### The pressure that gives ZnO (zinc blende) a chosen transverse speed of sound

Here, PBEsol calculations in Quantum ESPRESSO 7.5 locate the pressure that gives ZnO (zinc blende) a transverse speed of sound of 2.252 km/s to within 0.020 km/s. Only the settings 0, 3, 6, 9 and 12 GPa are available for this search.

The first run, at 6 GPa, gives 2.368 km/s. That exceeds the target. To learn which way to go, a second run at 3 GPa follows and returns 2.487 km/s.

A linear estimate from the last two runs puts the target near 8.9 GPa. The run at 9 GPa, the closest setting available, gives 2.241 km/s. This lies within the tolerance, so the search stops here.